This search concerns MnFe2Ni9 (Cmmm): which biaxial strain in the (001) plane brings its volume per atom to 10.827 Å³, within 0.010 Å³? Each run is a calculation with PBEsol in VASP. Runs may be made at -0.8, 0, +0.8 and +1.6 %. No other settings are possible.

The search begins at −0.8 %, with a result of 10.616 Å³. The value obtained is too low. Physically, stretching a crystal usually gives it more volume. The search accordingly proceeds to 0 %, with a result of 10.690 Å³. Drawing a straight line through the last two results places the target at about +1.48 %. The run is made at +1.6 %, the nearest setting, and gives 10.831 Å³. Since this is within the tolerance, the search is closed, having taken three runs in total.

All runs described above are listed below in the order in which they were made.

| strain (%) | volume per atom (Å³) |
|---|---|
| −0.8 | 10.616 |
| 0 | 10.690 |
| 1.6 | 10.831 |